We want to find the strain along [1-100] under uniaxial stress at which TaN (WC type) has a density of 15.16 g/cm³, give or take 0.01 g/cm³. To get there, we run PBEsol in the unnamed plane-wave code. We can only run it at 0, +0.75, +1.5 and +2.25 %, so those are the settings to pick from.

Starting at +2.25 %, we get 15.03 g/cm³.

So far the result is too low. The physics helps here: stretching a crystal usually lowers its density. Following that, we pick +1.5 %, which comes out at 15.10 g/cm³.

From a straight line through the last two runs, the target should be around +0.86 %. We run at +0.75 %, the nearest available setting, and get 15.16 g/cm³.

That lands inside the tolerance around the target of 15.16 g/cm³, so we stop.

For reference, this is the full list of runs, kept in the order we ran them.

| strain (%) | density (g/cm³) |
|---|---|
| 2.25 | 15.03 |
| 1.5 | 15.10 |
| 0.75 | 15.16 |